At which biaxial strain in the (001) plane does La2Al2GaAs (Imm2) have a density of 5.643 g/cm³, within 0.010 g/cm³? To be answered by PBEsol calculations in VASP. Runs are available only at 0, +0.8, +1.6 and +2.4 %.

At 0 %: 5.728 g/cm³. +0.8 % was chosen next because stretching a crystal usually lowers its density and the value so far is too high. It gives 5.666 g/cm³. Still short of the target. Further on at +1.6 % gives 5.604 g/cm³. Search ends without a match. The target, 5.643 g/cm³, falls between the results for the adjacent settings +0.8 % and +1.6 %, and both miss the tolerance. +0.8 % comes closest with 5.666 g/cm³. A straight line between them crosses the target near +1.10 %.